Among 9 crystals that contain strontium, the aim is to find one whose formation energy equals -1.08 eV/atom to within 0.10 eV/atom. Candidates are calculated one after another with MACE-MPA-0 in MACE.

The following table reports the mean nearest-neighbour distance of each candidate from earlier calculations.

| candidate | mean nearest-neighbour distance (Å) |
|---|---|
| SrCaTiRuO6 (P4mm) | 2.109 |
| Ba2SrCa15 (C2/m) | 3.952 |
| SrLiIn3P4 (P-43m) | 2.586 |
| Sr4SeS3 (Pm-3m) | 3.063 |
| SrNb2Sn3O9 (P-3m1) | 2.121 |
| Sr4Sc2TaNbO12 (I4/mmm) | 2.155 |
| Sr2HfPbO6 (Fm-3m) | 2.248 |
| BaSrRuSnO6 (I-4) | 2.174 |
| SrCaO2 (P-6m2) | 2.501 |

Among crystals that contain strontium, a larger mean nearest-neighbour distance mostly goes with a higher formation energy, according to earlier results. The search makes use of this. The calculation for Sr2HfPbO6, taken first, yields -2.65 eV/atom. To raise the value, the next candidate is Sr4SeS3, with a larger mean nearest-neighbour distance of 3.063 Å. Its result is -2.12 eV/atom. Too low a value calls for a larger mean nearest-neighbour distance, so Ba2SrCa15 (3.952 Å) follows. It gives 0.02 eV/atom. After three runs, the search is closed without a result. The rule used to guide it, combined with the values found, requires a mean nearest-neighbour distance between 3.063 Å and 3.952 Å, and none of the candidates not yet tried lies in that range. Of the crystals computed, Sr4SeS3 came closest, with -2.12 eV/atom.